Crystals that contain hafnium: screening by formation energy

The question here is which of the 11 crystals that contain hafnium comes to a formation energy of -0.60 eV/atom, to within 0.10 eV/atom. Calculations are done one candidate at a time, with PBEsol in VASP 6.6.1.

Previous calculations supply the mean nearest-neighbour distance of each candidate, shown in the table that follows.

```
candidate               mean nearest-neighbour distance (Å)
HfTi3Si4 (Pmmm)                                       2.621
Zr2Hf2Si3GeO16 (P-4m2)                                1.735
KLaHfSnO6 (F-43m)                                     2.201
HfNi4P2 (P4_2/mnm)                                    2.288
Zr4Hf2TiNbO16 (Imm2)                                  2.036
ErHfC4 (Pmmm)                                         1.883
HfCrAgS4 (P2/m)                                       2.456
Sr3HfNb2O9 (P4/mmm)                                   2.182
Hf2Ti3N5 (I4/mmm)                                     2.099
HfGaPd2 (Heusler)                                     2.743
ZrHfGeN (R3m)                                         2.376
```

Among crystals that contain hafnium, a larger mean nearest-neighbour distance has mostly gone with a higher formation energy in earlier results. The search used this as a guide. First candidate: HfNi4P2, -0.87 eV/atom. With the result too low, the next choice is ZrHfGeN, which has a larger mean nearest-neighbour distance (2.376 Å). The calculation gives -1.24 eV/atom. Contrary to the rule of thumb, ZrHfGeN ended up further from the target. Evidently mean nearest-neighbour distance is not all that counts. The search goes on. To bring the value up, a candidate with a larger mean nearest-neighbour distance is needed. HfCrAgS4, whose mean nearest-neighbour distance is 2.456 Å, gives -0.95 eV/atom. Taking the last two results as points on a straight line places the target at a mean nearest-neighbour distance near 2.553 Å. With 2.621 Å, HfTi3Si4 is the nearest remaining candidate. It gives -0.58 eV/atom. This crystal meets the target within the tolerance, and the search finished after four runs.